A target linear thermal expansion coefficient at 300 K sought across crystals of three elements

Calculations with PET-OMAD-S in UPET 0.3.1 are used to find, among 13 crystals of three elements, one whose linear thermal expansion coefficient at 300 K equals 38 ×10⁻⁶/K within 1 ×10⁻⁶/K. One candidate is calculated at a time.

Earlier calculations give the following values of bulk modulus for the candidates.

| candidate | bulk modulus (GPa) |
|---|---|
| ScTiRu2 (P4/mmm) | 172 |
| TaVN2 (P-6m2) | 311 |
| LiHF2 (R-3m) | 50 |
| Cu3AgI4 (P-43m) | 44 |
| K4ICl3 (Pm-3m) | 16 |
| Cd2TeSe (Cm) | 45 |
| Zn2BeS3 (P3m1) | 81 |
| HfTa3C4 (Pm-3m) | 290 |
| Mg4TlAg3 (Im-3m) | 59 |
| TiRu6Mo (P4/mmm) | 272 |
| MgGeSe3 (R-3) | 61 |
| CsCaH3 (cubic perovskite) | 24 |
| LiIO3 (P6_3) | 39 |

Among crystals of three elements, a higher bulk modulus has mostly gone with a smaller linear thermal expansion coefficient at 300 K in earlier results, and the search uses this as a guide.

Calculated first, TaVN2 has a linear thermal expansion coefficient at 300 K of 5 ×10⁻⁶/K. Too low, so the search moves to a lower bulk modulus. LiHF2, with 50 GPa, gives 37 ×10⁻⁶/K. The search therefore ends with this crystal, having required two runs in total.